This section searches 10 crystals that contain germanium for an effective hole mass of 2.39 mₑ within 0.05 mₑ. Each candidate is calculated in turn with PBEsol in VASP.

Previous calculations already determine the band gap for every candidate, which the table summarises.

\begin{tabular}{lrr}
\hline
candidate & structure & band gap (eV) \\
\hline
HfSiGeSnO8 & Pmmm & 1.409 \\
ZrTiGe2O8 & I-4m2 & 2.857 \\
MgGe3O4 & P2\_1/m & 1.135 \\
Si5GeSn3C9 & P31m & 0.721 \\
Zr3Ge3N8 & C2 & 1.512 \\
ZrGeSn2O8 & Pm & 1.405 \\
TiGe2SnO6 & P4mm & 1.074 \\
GeSnO4 & I4\_1md & 1.044 \\
ZrSi2GeO8 & I-4m2 & 1.555 \\
YTaSiGeO8 & I-4 & 3.468 \\
\hline
\end{tabular}

Among crystals that contain germanium, a larger band gap mostly goes with a larger effective hole mass, according to earlier results. The search uses this to pick the next candidate. Our first calculation, for GeSnO4, gives an effective hole mass of 1.35 mₑ. To bring the result up, we take a crystal with a larger band gap, namely ZrTiGe2O8 at 2.857 eV. Its result is 2.40 mₑ. The calculation for ZrTiGe2O8 gives 2.40 mₑ, which meets the target. The search takes two runs.